**Progress on finding the biaxial strain in the (100) plane that gives BaZrFe4P4 (C2/m) the wanted mean nearest-neighbour distance**

The question for this part of the work was at what biaxial strain in the (100) plane the mean nearest-neighbour distance of BaZrFe4P4 (C2/m) comes to 2.3467 Å, within 0.0010 Å. We answered it with PET-OMat-S calculations in UPET. The set of settings we were able to run comprises -1.6, -0.8, 0, +0.8 and +1.6 % and nothing else.

At 0 %, the first calculation returned 2.3412 Å.

The value obtained so far was too low, and since stretching a crystal usually moves its atoms apart, the search moved to +1.6 %, which gave 2.3542 Å.

A straight line through the last two runs reaches the target at about +0.68 %. The nearest available setting is +0.8 %, and the run there gave 2.3472 Å.

The result matches the target of 2.3467 Å within the tolerance, and with three runs made the search was finished.

The following table gathers the runs covered so far and keeps them in the order in which they were done.

| strain (%) | mean nearest-neighbour distance (Å) |
|---|---|
| 0 | 2.3412 |
| 1.6 | 2.3542 |
| 0.8 | 2.3472 |